Search over strain along [0001] under uniaxial stress for CaBe2As2 (P-3m1). Goal: uniaxial stress 1.819 GPa ± 0.300 GPa. Each run uses PBEsol in GPAW. Runs are available only at -2, -1, +1 and +2 %.

Run 1 at +2 % yields 2.637 GPa. The last result was too high. Given that more stretching needs more tensile stress, -1 % is chosen next. It yields -1.357 GPa. A straight line through the last two runs reaches the target at about +1.4 %. The nearest available setting, +1 %, gives 1.333 GPa. The search ends without a match. Settings +1 % and +2 % are adjacent and bracket the target of 1.819 GPa. Neither result is within tolerance. Closest: +1 %, with 1.333 GPa. A straight line between them gives about +1.4 %.